Which of 8 crystals that contain mercury has a maximum zone-centre phonon frequency without LO shift of 290 cm⁻¹, within 6 cm⁻¹? We calculate the maximum zone-centre phonon frequency without LO shift for one candidate at a time, with PET-OMat-S+D3(BJ) in UPET 0.3.1.

The bulk modulus of each candidate is known from earlier calculations:

```
candidate           bulk modulus (GPa)
CsHgSb (P6_3/mmc)                21.11
Cd4HgS5 (R3m)                    57.67
Zn3HgTe4 (P3m1)                  45.23
Hg5TeSe2S2 (R3m)                 47.05
CdHg4Te5 (I-4m2)                 40.71
TlAgHg2Te4 (I-42m)               38.35
ZnHg4Te5 (Imm2)                  40.23
Cd5HgSeS5 (Cm)                   56.56
```

Among crystals that contain mercury, a higher bulk modulus has mostly gone with a higher maximum zone-centre phonon frequency without LO shift in earlier results, and the choice follows this. Starting with TlAgHg2Te4, we obtain a maximum zone-centre phonon frequency without LO shift of 144 cm⁻¹. Since the value is too low, we pick Cd4HgS5, whose bulk modulus is higher at 57.67 GPa. The result is 295 cm⁻¹. The target of 290 cm⁻¹ is met, and the search ends with this crystal.